Calculations with r2SCAN in the unnamed plane-wave code were run on 10 crystals that contain barium, one at a time, to find one whose bulk modulus reached 31.31 GPa within 6.00 GPa. Known from previous calculations, the formation energy of the candidates was as follows.

\begin{tabular}{lr}
\hline
candidate & formation energy (eV/atom) \\
\hline
BaZrO3 (cubic perovskite) & -3.60 \\
Ba3ZrSn2O9 (P-3m1) & -2.86 \\
Ba3O (P6\_3/mcm) & -1.29 \\
BaZrAg2Te4 (Cmm2) & -0.88 \\
BaGa2 (P4/nmm) & -0.52 \\
Ba8Sb4H2O (I4/mmm) & -1.42 \\
BaMnF6 (Fm-3m) & -3.29 \\
BaZrS3 (Pnma) & -2.17 \\
BaSrO2 (P-3m1) & -2.80 \\
Ba3ZrSn2O9 (P4/mmm) & -2.85 \\
\hline
\end{tabular}

For crystals that contain barium, earlier results showed formation energy and bulk modulus moving in opposite directions: where the formation energy was higher, the bulk modulus was mostly lower. The candidates were chosen accordingly.

1. First candidate: BaSrO2. Its bulk modulus came out as 81.59 GPa.
2. Too high, so a crystal with a higher formation energy was taken next: BaZrS3 (formation energy -2.17 eV/atom). It gave 53.58 GPa.
3. A linear estimate gave a formation energy of about -1.67 eV/atom for the target. Among the remaining crystals, Ba8Sb4H2O (-1.42 eV/atom) came nearest. It gave 34.94 GPa.

The value fell within the tolerance, so the search ended with this crystal.